We search 8 crystals with the spinel structure for one with a band gap of 1.89 eV within 0.10 eV, calculating band gap with PW91 in VASP for one candidate at a time.

From earlier calculations, the candidates have the following formation energies:

| candidate | formation energy (eV/atom) |
|---|---|
| MnCr2O4 | -1.847 |
| MgIn2O4 | -1.964 |
| Zn2SnO4 | -1.479 |
| Mg2SnO4 | -2.348 |
| MgAl2O4 | -3.103 |
| VCr2O4 | -1.874 |
| MgGa2O4 | -2.214 |
| MgSc2O4 | -3.388 |

Previous results for crystals with the spinel structure establish a tendency for the band gap to be smaller where the formation energy is higher. The search makes use of this.

The first candidate, MgAl2O4, gives a band gap of 5.19 eV. Since the result is too high, the next candidate has a higher formation energy. MgIn2O4, with -1.964 eV/atom, gives 1.86 eV. As this result lies within tolerance of the target value, this crystal is the one sought.